**On the choice of pressure for a given mean nearest-neighbour distance of Ti5Se4 (I4/m)**

This search seeks the pressure for which Ti5Se4 (I4/m) has a mean nearest-neighbour distance of 2.5432 Å, with a tolerance of 0.0020 Å. Each run is an SOGGA calculation performed in VASP. Calculations are available only at the following settings: 0, 2.5, 5 and 7.5 GPa.

The search begins at 0 GPa, where the result is 2.5773 Å. So far the value is too high. It is known that pressure usually brings the atoms closer together. The search therefore moves to 2.5 GPa, and the result is 2.5591 Å. According to a linear estimate based on the last two runs, the target should be met at about 4.7 GPa. At 5 GPa, the nearest setting that can be used, the result is 2.5433 Å. With this result inside the tolerance, the search is complete after three runs.